PbS (rock salt): finding the pressure that gives a chosen lattice parameter a

The question is which pressure gives PbS (rock salt) a lattice parameter a of 5.7628 Å, to within 0.0050 Å. I answered it with LDA calculations in GPAW. Runs are only available at 0, 1, 2, 3 and 4 GPa.

A first run at 2 GPa gives 5.7763 Å. Pressure usually shortens the lattice parameters. With the current value too high, that points to 3 GPa, and the run there gives 5.7512 Å. The target of 5.7628 Å lies between the results for 2 GPa and 3 GPa, which are adjacent settings, yet neither is within the tolerance. 3 GPa comes closest at 5.7512 Å. Linear interpolation puts the crossing near 2.5 GPa.